Matching a set elastic constant C11 across crystals of four elements

This entry searches 9 crystals of four elements for an elastic constant C11 of 77.2 GPa. A deviation of 3.0 GPa is accepted. Each candidate is calculated in turn with SG4 in VASP 6.6.1. Each candidate has a formation energy from earlier calculations. These values are collected in the table.

| candidate | formation energy (eV/atom) |
|---|---|
| Ga3CuP2Se2 (P-4m2) | -0.393 |
| InCu2BSe4 (I-4) | -0.221 |
| Ba2HfSe2S2 (I4/mmm) | -1.893 |
| GaAgHg2Te4 (I-42m) | -0.153 |
| Zn2GaAgTe4 (I-42m) | -0.270 |
| Ga3CuP2Te2 (P-4m2) | -0.250 |
| GaHgSbTe (R3m) | -0.092 |
| Al4GaSb2As3 (I-4m2) | -0.207 |
| Ga3CuP2S2 (P-4m2) | -0.449 |

For crystals of four elements, the formation energy and the elastic constant C11 tend to move in opposite directions. A higher formation energy usually means a lower elastic constant C11. The search uses this pattern.

The calculation for GaAgHg2Te4 comes first. Its elastic constant C11 is 57.7 GPa. This is below the target. The next candidate should have a lower formation energy. The choice is Ga3CuP2Se2 (-0.393 eV/atom), which gives 137.9 GPa. The last two results, joined by a straight line, suggest a formation energy of about -0.211 eV/atom. Among those left, Al4GaSb2As3 (-0.207 eV/atom) is closest, and it gives 118.0 GPa. The search ends without a match. The results so far and the rule that guided the search place the wanted formation energy between -0.207 eV/atom and -0.153 eV/atom. No untried candidate has a formation energy in that range. The closest result was that of GaAgHg2Te4, at 57.7 GPa.